Using SIESTA with PBE, we determined which pressure brings the lattice parameter b of LiLaCdP2 (Pmmm) to 4.05 Å, allowing a deviation of 0.01 Å. Runs are available at 0, 2.5, 5 and 10 GPa and at no other settings.

Starting at 5 GPa, we obtain 4.08 Å.

The value obtained so far is too high. Since pressure usually shortens the lattice parameters, the next run was made at 10 GPa, which gives 4.03 Å. Although the target of 4.05 Å is bracketed by the results for the adjacent settings 5 GPa and 10 GPa, both lie outside the tolerance. Of the two, 10 GPa gives the closer value, 4.03 Å. Linear interpolation suggests that the target would be reached at roughly 8.0 GPa.